## Matching a wanted maximum gap near the Fermi level within point defects in crystals that contain scandium

Which of 14 point defects in crystals that contain scandium has a maximum gap near the Fermi level of 1.866 eV, within 0.090 eV? The maximum gap near the Fermi level is calculated with PBEsol in VASP 6.6.1, one candidate at a time.

The distance to the site's neighbours of each candidate is known from earlier calculations:

| candidate | crystal structure | defect | mean distance to neighbours (Å) |
|---|---|---|---|
| ScTaO4 | I4_1md | Ti-doped, cell of 36 atoms | 1.986 |
| Sc2Ga5InN8 | P-42m | Pb-doped, cell of 32 atoms | 2.221 |
| Sc3In5N8 | Cmm2 | 20% Zn | 2.037 |
| Sc2TeSe2 | – | As-doped, sheet, cell of 35 atoms | 2.821 |
| ScAlN2 | C2/m | O-doped, cell of 32 atoms | 2.205 |
| ScInO3 | R-3 | 25% Sn | 2.199 |
| ScInN2 | R-3m | S-doped, cell of 28 atoms | 2.505 |
| ScBiO3 | R3c | Sn-doped, cell of 30 atoms | 2.096 |
| ScIn3N4 | Pm | Pb-doped, cell of 32 atoms | 2.234 |
| Sc2AlInN4 | P2/m | Sn-doped, cell of 32 atoms | 2.229 |
| ScAl7N8 | Cm | 7.14% Hg | 2.225 |
| Sc2S3 | C2/m | Br-doped, cell of 30 atoms | 2.766 |
| ScGaIn2O6 | R3 | Si-doped, cell of 40 atoms | 1.843 |
| YScSi2O7 | C2 | 7.14% N | 1.706 |

In earlier results for point defects in crystals that contain scandium, the maximum gap near the Fermi level is mostly smaller where the distance to the site's neighbours is larger. Candidates are chosen accordingly.

Si-doped ScGaIn2O6 comes first and gives 2.223 eV.

To bring the value down, Ti-doped ScTaO4 with a larger distance to the site's neighbours (1.986 Å) is calculated next: 3.006 eV.

The result for Ti-doped ScTaO4 goes the wrong way, showing that distance to the site's neighbours is not all that counts. The search continues. Since the value is too high, the search moves to a larger distance to the site's neighbours: S-doped ScInN2 (2.505 Å), giving 1.834 eV.

The result is within the tolerance, and this crystal is the one sought.